This section searches 8 crystals that contain bromine for a crystal with a minimum direct gap of 3.6 eV, to within 0.1 eV. Each candidate in turn is calculated in VASP with G0W0@PBE. Geometries were taken from an earlier relaxation with r2SCAN+D3(BJ).

The following table gives the mean atomic mass, known already, for all candidates.

```
candidate           mean atomic mass (u)
TeBr (C2/m)                       103.75
SrSnBr4 (P4/nmm)                   87.66
K2SrH2Br2 (P4/mmm)                 46.81
HgBr (I4/mmm)                     140.25
SrPbBr4 (P4/nmm)                  102.41
PBr3 (P6_3)                        67.67
AuBr (P4_2/ncm)                   138.44
SnPbBr6 (P312)                    100.67
```

Earlier results for crystals that contain bromine show that those with a higher mean atomic mass mostly have a smaller minimum direct gap. This trend guides the choice of candidates. A first calculation, for PBr3, yields a minimum direct gap of 5.0 eV. Since the value exceeds the target, the search moves to TeBr, whose mean atomic mass of 103.75 u is higher. Its result is 1.7 eV. The linear estimate from the last two results is a mean atomic mass of about 82.98 u. Closest to this among those left is SrSnBr4 at 87.66 u, giving 4.1 eV. Fitting a straight line to the last two results gives about 91.01 u as the mean atomic mass for the target. With 100.67 u, SnPbBr6 is the nearest candidate left, and it comes out at 3.6 eV. The crystal sought is therefore this one, found within the tolerance of the target after four runs.